Calculations with MACE-MPA-0+D3(BJ) in MACE 0.3.16 were run on one candidate at a time to find which of 10 crystals of space group I-4 had a volume per atom of 9.704 Å³, within 0.700 Å³.

Each candidate is listed below with its mean atomic mass, which was known before the search.

```
candidate,mean atomic mass (u)
In2CdS4,67.18
Al4As3PO16,25.82
CaCu2GeTe4,93.77
HfTiGe2O8,41.63
LuV2BiO8,51.15
Li3AgH8N4,12.05
AlGaCu2Te4,91.77
Hg2GeSnAs4,111.53
NaLaAu4O8,76.98
NaLiIn2Se4,71.93
```

The choice was guided by earlier results for crystals of space group I-4: in most of them, a higher mean atomic mass came with a larger volume per atom.

The first calculation, for Hg2GeSnAs4, gave 26.974 Å³.

To bring the value down toward the target, LuV2BiO8 was taken next for its lower mean atomic mass of 51.15 u. The result was 12.205 Å³.

A straight line through the last two results gave about 40.93 u for the mean atomic mass at the target. The candidate left closest to this was HfTiGe2O8, at 41.63 u, and it gave 9.966 Å³.

This crystal was within the tolerance of the target, and the search ended after three runs.